Using GPAW and PBEsol, we look for the biaxial strain in the (0001) plane at which the calculated band gap of LuAlGa2S6 (R3) equals 1.29 eV, allowing a deviation of 0.02 eV. The calculations in this exercise can only be run at the following settings: 0, +1.5, +3 and +4.5 %.

Our first run is at +3 %, and it comes out at 1.07 eV.

This is too low, and from a single run we cannot tell which way to go, so we make a second run at 0 %. It gives 1.30 eV. This lies within the tolerance of the target, so the search ends here.